Selecting from crystals of space group Pmm2 by minimum direct gap

Which of 14 crystals of space group Pmm2 has a minimum direct gap of 2.1 eV, within 0.1 eV? We calculate the minimum direct gap one candidate at a time with PBEsol in Quantum ESPRESSO. From earlier calculations, the candidates have the following volumes per atom:

| candidate | volume per atom (Å³) |
|---|---|
| ZnCdSeS | 23.413 |
| MgZnHg2Te4 | 32.586 |
| Ca2LaNbO6 | 16.937 |
| YAlIn2N4 | 12.118 |
| Al4As3P | 22.250 |
| Al6Sb5P | 27.448 |
| Al4Sb3P | 26.648 |
| Sc2GaInN4 | 11.108 |
| TiGeSeO2 | 15.546 |
| ZrHfSi2O8 | 11.181 |
| SrHfTiPbO6 | 13.143 |
| Sc7GaN8 | 13.826 |
| Be2Cd4Te5Se | 28.910 |
| AlInSbP | 26.927 |

Earlier results show that crystals of space group Pmm2 with a larger volume per atom mostly have a smaller minimum direct gap. The selection follows this trend. First, ZrHfSi2O8 is calculated: 3.1 eV. The value is too high. Ca2LaNbO6, with a larger volume per atom (16.937 Å³), gives 2.6 eV. From a straight line through the last two points, the target lies at a volume per atom near 22.693 Å³. We calculate Al4As3P (22.250 Å³) and obtain 1.3 eV. The search ends without a match. The results so far and the guiding rule place the wanted volume per atom between 16.937 Å³ and 22.250 Å³, but no untried candidate falls in this interval. The closest result is that of Ca2LaNbO6, at 2.6 eV.